Which of 11 crystals of space group R3m has an elastic constant C33 of 204.04 GPa, within 6.00 GPa? We answer this by calculating the elastic constant C33 with MACE-MPA-0 in MACE, one candidate after the other. The table below lists the mean nearest-neighbour distance of every candidate, as known from earlier calculations.

| candidate | mean nearest-neighbour distance (Å) |
|---|---|
| GaInS2 | 2.58 |
| ZrGe5Sn4 | 2.61 |
| Al2NiAg | 2.59 |
| MnCdO2 | 2.11 |
| TaGaC2 | 2.03 |
| Ca2Zn2CdO5 | 2.10 |
| HfTiWC | 2.34 |
| Li2Ta3MnO8 | 2.03 |
| ZnSnAsP | 2.49 |
| Cd2AgAuSb2 | 2.88 |
| Mg4TeSe3 | 2.62 |

In earlier results for crystals of space group R3m, the elastic constant C33 has mostly been lower where the mean nearest-neighbour distance is larger, so the mean nearest-neighbour distance serves as a guide for picking candidates.

We start with MnCdO2, which gives 141.02 GPa.

Since the value is too low, we pick TaGaC2, whose mean nearest-neighbour distance is smaller at 2.03 Å. The calculation gives 208.69 GPa.

That settles it after two runs: this crystal is the one we were looking for.